# Screening crystals of four elements by bulk modulus

12 crystals of four elements are candidates. Target bulk modulus: 53.9 GPa, within 5.0 GPa. Each is calculated in turn with BEEF-vdW in VASP.

The volume per atom of each candidate is known from earlier calculations.

| candidate | volume per atom (Å³) |
|---|---|
| Al4Co2AgRu (I4/mmm) | 13.27 |
| InTlAg2S4 (I-4) | 26.61 |
| Ca6SiGeO2 (Fm-3m) | 21.41 |
| AgHgSCl (Pmma) | 28.03 |
| Ca2NbAlO6 (Fm-3m) | 11.65 |
| Ti4Pd3PtGe4 (P-43m) | 17.92 |
| BaYSe2F (P4/mmm) | 27.97 |
| BaBiAsO6 (P312) | 16.22 |
| AlGaIn2Sb4 (P-4m2) | 33.90 |
| Al2CuAgTe4 (I-4) | 30.38 |
| Mg2Al2Te2S3 (P-3m1) | 25.33 |
| MgSnPbTe3 (P3m1) | 32.62 |

Earlier results for crystals of four elements show that those with a larger volume per atom mostly have a lower bulk modulus. This guides the choice.

Al4Co2AgRu first: 158.7 GPa. The result is too high, so AgHgSCl follows, its volume per atom larger at 28.03 Å³. Result 20.2 GPa. By a straight line through the last two points, the target lies near 24.44 Å³ in volume per atom. Mg2Al2Te2S3 (25.33 Å³) is nearest and gives 22.9 GPa. The result is too low, so Ca6SiGeO2 follows, its volume per atom smaller at 21.41 Å³. Result 56.0 GPa. That meets the target. The search ends with this crystal after four runs.